Which of 9 crystals that contain sodium has a lattice thermal conductivity at 300 K of 4.3 W/(m K), within 0.1 W/(m K)? We calculate the lattice thermal conductivity at 300 K with PBEsol in GPAW 26.7.0, one candidate at a time.

From earlier calculations, we already know the transverse speed of sound of each candidate. The table below lists these values.

```
candidate,structure,transverse speed of sound (km/s)
NaLi7Se4,P-43m,2.80
Na7LiSe4,P-43m,2.35
KNa2Sb,Heusler,2.15
NaIrS2,P-3m1,2.49
NaLi2As,Heusler,3.09
Cs2NaInF6,Fm-3m,2.02
Na2Se,antifluorite,2.40
NaBeBi,P6_3/mmc,2.00
NaLiTe,P4/nmm,2.05
```

Earlier results show that, for crystals that contain sodium, the lattice thermal conductivity at 300 K is mostly higher where the transverse speed of sound is higher. This is the rule we use to pick candidates.

1. First up is Na7LiSe4. Its lattice thermal conductivity at 300 K is 2.0 W/(m K).
2. The result is below the target. We therefore move to a higher transverse speed of sound and try NaIrS2 (2.49 km/s), which gives 15.9 W/(m K).
3. A linear estimate from the last two results suggests a transverse speed of sound of roughly 2.37 km/s. Na2Se, with 2.40 km/s, is the nearest candidate left, and its result is 4.3 W/(m K).

So this crystal is the one we were searching for, and we can stop here.